The question is which of 10 films that contain nitrogen has an ionisation energy of 4.06 eV, to within 0.10 eV. Candidates are calculated one after the other with PBE in SIESTA. For each candidate, earlier calculations provide the band gap. They are summarised below.

```
candidate       crystal structure                    film  band gap (eV)
LiAgSi4N6(110)                  –  9 Å, Ag at the surface          2.052
MgZrN2(10-10)                R-3m                   3.7 Å          0.683
LiSi2N3(110)               Cmc2_1                  13.8 Å          3.657
Y2ScInN4(100)               I-4m2                   7.2 Å          1.076
NaLiSi4N6(110)                  –  9 Å, Na at the surface          3.311
HfNF(001)                     P-1                  10.6 Å          2.206
ScInN2(010)                  Pmmn                   4.6 Å          1.173
La4S3N2(100)                 Pnnm                  13.6 Å          0.740
AlB2N3(100)                 I-4m2                   8.2 Å          1.617
YScN2(110)                 P4/mmm                   7.1 Å          0.148
```

Among films that contain nitrogen, the band gap and the ionisation energy mostly rise together, according to earlier results. The search uses this relation.

MgZrN2(10-10) is calculated first. The result is 3.46 eV. Since the result is too low, a candidate with a larger band gap is chosen. AlB2N3(100) has a band gap of 1.617 eV and gives 5.45 eV. A linear estimate from the last two results places the target near a band gap of 0.965 eV. The closest remaining candidate is Y2ScInN4(100), at 1.076 eV. Its result is 3.46 eV. A straight line through the last two results puts the target at a band gap of about 1.239 eV. Of the remaining candidates, ScInN2(010) comes nearest, with 1.173 eV. It gives 4.00 eV. With this result the sought crystal is found. The search is complete.